**Finding the strain along [100] under uniaxial stress that gives LaYPt4Si4 (Cmmm) the wanted transverse strain**

At which strain along [100] under uniaxial stress does the transverse strain of LaYPt4Si4 (Cmmm) come to -0.467 %, within 0.040 %? Calculations with PET-OMAD-S in UPET answer this. You may choose from -1, -0.5, +0.5 and +1 %, and no other settings are possible.

The first run, at -0.5 %, gives 0.196 %. So far the result is too high, and it is known that a crystal that is stretched in one direction usually shrinks across it. The search therefore continues with +1 % and obtains -0.448 %. This meets the target: at +1 % the value is -0.448 %, close enough to -0.467 %, after two runs in total.